# Target formation energy among crystals of space group F222

The search covers 13 crystals of space group F222 and looks for a formation energy of −2.18 eV/atom within 0.03 eV/atom. Each candidate is calculated in turn with PBE+U in VASP 6.6.1.

Each candidate's volume per atom, as obtained in earlier calculations, is given here.

\begin{tabular}{lr}
\hline
candidate & volume per atom (Å³) \\
\hline
RbK2Co2O4 & 16.57 \\
Na4Cr3Fe3O12 & 11.00 \\
Na4Mn3Cr3O12 & 10.85 \\
Li4Mn3In3O12 & 11.43 \\
Li4V3Zn3O12 & 10.45 \\
MgMn4CoO8 & 11.30 \\
Li4V3Mn3O12 & 10.30 \\
Li4Sc3Mn3O12 & 10.66 \\
Mn5CdO8 & 12.20 \\
Li4V3Co3O12 & 9.61 \\
Cs3Ni2O4 & 19.62 \\
Li4Mn3Cr3O12 & 9.74 \\
Li4Cr3Ni3O12 & 9.46 \\
\hline
\end{tabular}

Within crystals of space group F222, candidates with a larger volume per atom have mostly shown a higher formation energy in earlier results, which directs the selection.

Li4Mn3In3O12 comes first and gives −1.99 eV/atom. To lower the result, Li4Mn3Cr3O12 is tried, with a smaller volume per atom of 9.74 Å³. It gives −2.17 eV/atom. This crystal is the one sought, and the search ends.